Screening sulfur-doped crystals by gap between filled and empty levels

Our search covers 10 sulfur-doped crystals. The target is a gap between filled and empty levels of 1.0 eV with a tolerance of 0.1 eV. Each step is one calculation with PBEsol in the unnamed plane-wave code. Earlier calculations provide a useful starting point. The table lists the distance to the site's neighbours of every candidate.

```
candidate  crystal structure                                                             defect  mean distance to neighbours (Å)
Ac2BrClO2               P4mm                                          S-doped, cell of 24 atoms                           3.5852
Si                      Cmcm                                          S-doped, cell of 60 atoms                           2.4299
Pb4TeSe3                Cmmm                                          S-doped, cell of 32 atoms                           2.9987
Bi2SeO2               I4/mmm                                          S-doped, cell of 25 atoms                           3.5034
MgF2                  rutile                                          S-doped, cell of 24 atoms                           2.3595
Na3SbSe4               I-43m                                          S-doped, cell of 32 atoms                           2.3575
MgWO4                   P2/c                                          S-doped, cell of 24 atoms                           2.1747
CuBSe2                 I-42d                                          S-doped, cell of 32 atoms                           1.9483
Sc4AlN5                 I4/m                                          S-doped, cell of 30 atoms                           2.4007
AlInAsP                  R3m  S-doped, +3% biaxial strain in the (0001) plane, cell of 28 atoms                           2.5974
```

We can make use of earlier results for sulfur-doped crystals. In those, the distance to the site's neighbours and the gap between filled and empty levels mostly move in opposite directions, so a larger distance to the site's neighbours points to a smaller gap between filled and empty levels.

The first candidate is S-doped CuBSe2, which gives 1.3 eV. Too high. To bring the value down, we move to a larger distance to the site's neighbours. The next candidate is S-doped Na3SbSe4 with 2.3575 Å, and it gives 0.9 eV. That is close enough to 1.0 eV, and the search ends with this crystal.